The task here is to find the share of Cl replaced by Br that brings the volume per atom of CuCl (zinc blende) to 18.526 Å³, with a tolerance of 0.200 Å³. The answer comes from calculations with PET-OMAD-S+D3(BJ) using UPET 0.3.1. Calculations are available only at the following settings: 0, 25, 50, 75 and 100 %.

A first run at 75 % yields 20.191 Å³. Too high, then. One result alone does not show the direction, so the next run is at 100 %. The result is 21.024 Å³. From a straight line through the two most recent results, the target lies at about 25 %. So the next run is at 25 %, the nearest available setting. It gives 18.604 Å³. With this, the target of 18.526 Å³ is met within the tolerance, and the search is complete.